Calculations with LDA in VASP 6.6.1 locate the biaxial strain in the (100) plane that brings the strain normal to the plane of Ni2PdPtO4 (C2/m) to −0.748 %, within 0.100 %. Values exist only at -2.4, -1.2, +1.2 and +2.4 %, with no intermediate settings.

The first run, at +2.4 %, gives −1.459 %. It is known that a crystal that is stretched in a plane usually gets thinner across it. As the value obtained so far is too low, −1.2 % is chosen next and yields 0.702 %.

By a straight line through the two latest runs, the target lies at about +1.2 %, so +1.2 % is next, giving −0.752 %. The target of −0.748 % is thus met within the tolerance.